# Which of the crystals that contain tin has the wanted Debye temperature

The task is to pick from 9 crystals that contain tin one whose Debye temperature is 234.82 K, to within 5.00 K. I run GFN1-xTB calculations in tblite 0.8.0 for one candidate after another.

I use the known mean atomic mass of the candidates, given in the following table.

```
candidate	structure	mean atomic mass (u)
Si2Ge5Sn3	R3m	77.54
Ge5Sn2C	P3m1	76.57
Si2GeSn3	I-4m2	80.82
Si3Ge4Sn3	Cm	73.09
Si4Ge5Sn	Cm	59.42
Si7Sn	P-4m2	39.41
Si3Sn7	R3m	91.52
Si4Ge5Sn	I-4m2	59.42
Si3Ge5Sn2	I-4m2	68.48
```

In earlier results for crystals that contain tin, the Debye temperature is mostly lower when the mean atomic mass is higher. This tells me which candidate to try.

First I calculate Si4Ge5Sn (I-4m2): 328.50 K. To bring the value down I need a higher mean atomic mass, so I calculate Si2Ge5Sn3 (77.54 u) and find 252.09 K. A linear estimate from the last two results gives a mean atomic mass of about 81.64 u. The closest remaining candidate is Si2GeSn3 (80.82 u), which yields 233.29 K. This crystal meets the requirement, and the search ends.